The aim is to find the strain along [100] under uniaxial stress that brings the volume per atom of CuAgHgGeS4 (I-4) to 20.792 Å³, within 0.005 Å³. This is done by a sequence of calculations with PBEsol in VASP. The settings open to calculation are restricted to -3, -2, -1 and 0 %.

The search is begun at 0 %, where 20.898 Å³ is obtained. The value obtained so far is too high. Since stretching a crystal usually gives it more volume, the next run is made at -1 %, which gives 20.864 Å³. A linear estimate from the last two runs places the target at about -3.1 %. The run is therefore made at -3 %, the nearest available setting, and yields 20.789 Å³. With this result the target of 20.792 Å³ is reached within the tolerance, and the search is ended.

All runs described in the preceding paragraphs are collected in the following table, in the order in which they were performed.

```
strain (%)	volume per atom (Å³)
0	20.898
-1	20.864
-3	20.789
```